## A target minimum direct gap among crystals that contain phosphorus

We look for a crystal among 8 crystals that contain phosphorus whose minimum direct gap is 0.69 eV, to within 0.02 eV. Each candidate is calculated in turn, using rev-vdW-DF2 in VASP. The candidates and their formation energies, known from earlier calculations, are shown in the table below.

| candidate | structure | formation energy (eV/atom) |
|---|---|---|
| P2Te2Se | R-3m | 0.090 |
| AlB5P3N3 | P-6m2 | -0.028 |
| Ga2PCl | R3m | -0.385 |
| GePbPBr | Pmn2_1 | -0.434 |
| Ag2PbPI | P3m1 | -0.145 |
| SiPbP2 | R3m | 0.071 |
| BaSnPCl | R3m | -1.240 |
| SnBiPS6 | R3 | -0.263 |

Earlier results for crystals that contain phosphorus show that those with a higher formation energy mostly have a smaller minimum direct gap. This trend guides the choice of candidates.

Candidate one is GePbPBr. Its calculated minimum direct gap is 1.03 eV. The target is lower than this result. A candidate with a higher formation energy is therefore chosen. AlB5P3N3, at -0.028 eV/atom, gives 0.60 eV. From a linear estimate through the last two points, the target lies at a formation energy of about -0.113 eV/atom. Ag2PbPI, at -0.145 eV/atom, comes closest and returns 0.69 eV. This matches the target of 0.69 eV within the tolerance. It is the crystal that was sought.